I used WC in GPAW 26.7.0 to find which of 9 crystals of three elements reaches a band gap of 1.8 eV. The tolerance was 0.1 eV, and each run covered one candidate.

The mean atomic mass is already known for each candidate. Here it is:

| candidate | structure | mean atomic mass (u) |
|---|---|---|
| Ga2TeS | R-3m | 75 |
| LiZnAs | half-Heusler | 49 |
| LaYO3 | P-6m2 | 55 |
| AlAgS2 | P3m1 | 50 |
| In2CuAg | P-3m1 | 100 |
| Li3BrO | Pm-3m | 23 |
| LiGaS2 | I-42d | 35 |
| TaNbW2 | Pmmm | 160 |
| BaTeO3 | P2_1/m | 63 |

For crystals of three elements, earlier results link the two properties in opposite directions. Those with a higher mean atomic mass mostly have a smaller band gap. I picked candidates on that basis. In2CuAg came first. Its band gap is 0.0 eV. This falls short. AlAgS2 has a lower mean atomic mass, 50 u, so I tried it next. It gives 1.8 eV. That matches the target of 1.8 eV. The search ends with this crystal, after two runs.